At which pressure does the density of Li2NbBiO6 (P4/m) reach 5.86 g/cm³, within 0.03 g/cm³? We answer this with r2SCAN+SOC calculations in the unnamed plane-wave code. Calculations are available only at 0, 4, 8 and 16 GPa.

We begin at 8 GPa and obtain 5.98 g/cm³. With the value too high, the next step follows from physics: pressure raises the density. Hence 0 GPa, giving 5.69 g/cm³.

A linear estimate from the last two runs points to about 4.7 GPa. We run the nearest setting, 4 GPa, and obtain 5.84 g/cm³. This is within tolerance, and the search ends.

The following table collects all runs above, in order of execution.

| pressure (GPa) | density (g/cm³) |
|---|---|
| 8 | 5.98 |
| 0 | 5.69 |
| 4 | 5.84 |